For Mn4AlGaB4 (Cmmm), we vary the biaxial strain in the (010) plane until the density matches 6.682 g/cm³ within 0.010 g/cm³. All runs use PBEsol in GPAW. The available settings are limited to -1, 0, +1 and +2 %.

Our starting point is +1 %, with a result of 6.593 g/cm³.

We know that stretching a crystal usually lowers its density. As the present value is too low, the search continues with -1 % and obtains 6.714 g/cm³.

Between -1 % and +1 %, where the target lies, we try 0 % and obtain 6.656 g/cm³.

No setting meets the tolerance. The target of 6.682 g/cm³ lies between the results for -1 % and 0 %, which are neighbouring settings, but neither result falls within the tolerance. The closer of the two is 0 %, with 6.656 g/cm³. A linear interpolation between the two results reaches the target at about -0.4 %.